### Finding the pressure that brings Rb2KNb3O9 (P3m1) to a chosen band gap

We look for the pressure that brings the band gap of Rb2KNb3O9 (P3m1) to 2.39 eV, within 0.03 eV, using WC calculations in FLEUR. The structures come from an earlier relaxation with HSE06. We can compute the crystal only at 0, 3, 6 and 12 GPa.

The search opens at 0 GPa with a result of 2.68 eV. No setting lies past the first one, and that first run gives a value that is too high. The search therefore turns to the remaining side and tries 6 GPa, which produces 2.33 eV. The target sits somewhere between 0 GPa and 6 GPa. A run at 3 GPa returns 2.49 eV. The target of 2.39 eV falls in the gap between neighbouring settings 3 GPa and 6 GPa, and both results miss it by more than the tolerance. The search therefore settles on the nearer one, 6 GPa, with 2.33 eV, and notes that a straight line between the two results meets the target at about 4.9 GPa.

The table that follows brings the runs together in the order in which we performed them.

<table>
<tr><th>pressure (GPa)</th><th>band gap (eV)</th></tr>
<tr><td>0</td><td>2.68</td></tr>
<tr><td>6</td><td>2.33</td></tr>
<tr><td>3</td><td>2.49</td></tr>
</table>